**Finding the biaxial strain in the (100) plane that gives WMoSi4 (P2) a chosen density**

This section searches for the biaxial strain in the (100) plane that gives WMoSi4 (P2) a density of 7.94 g/cm³, within 0.01 g/cm³, using PET-OMat-S in UPET 0.3.1. Runs are limited to 0, +0.5, +1 and +1.5 %, and no other setting can be chosen.

A first run at 0 % yields 8.00 g/cm³. So far the result is too high, and stretching a crystal usually lowers its density. The search therefore moves to +1 %, on the side that corrects this, and obtains 7.89 g/cm³. The linear estimate from the last two runs is about +0.55 %, so the next run is at +0.5 %, the nearest available setting. It gives 7.94 g/cm³. The result is within the tolerance, which ends the search.